At which biaxial strain in the (001) plane does the minimum direct gap of Al2GaInO6 (Cm) reach 3.685 eV, within 0.010 eV? Calculations with HSE06@PBE in GPAW answer this. Before these calculations, the structures had been relaxed with another method, PBE. Calculations are available only at the following settings: -1, 0, +1 and +2 %.

We start at 0 % and obtain 3.859 eV.

The value is too high. Since one run cannot tell us in which direction to move, we try a second setting, +2 %, and obtain 3.688 eV. The search therefore ends after two runs, since the result is within the tolerance.